Tuning Li2InPd (F-43m) to a wanted transverse strain by varying the strain along [111] under uniaxial stress

The question is at which strain along [111] under uniaxial stress the transverse strain of Li2InPd (F-43m) reaches -0.36 %, within 0.05 %. I answered it with PBE calculations in VASP 6.6.1. For this one, runs can be done at -2, -1, +1 and +2 % and nowhere in between.

A first calculation at -1 % comes out at 0.25 %. At this point the result is too high. The physics helps here: a crystal that is stretched in one direction usually shrinks across it. So +1 % is the sensible next step, and it returns -0.25 %. Moving on in the same direction, to +2 %, gives -0.48 %. Neither +1 % nor +2 % is within the tolerance, although the target of -0.36 % sits between their results and no setting lies between them. The closest result belongs to +1 %: -0.25 %. A linear estimate places the target at about +1.5 %.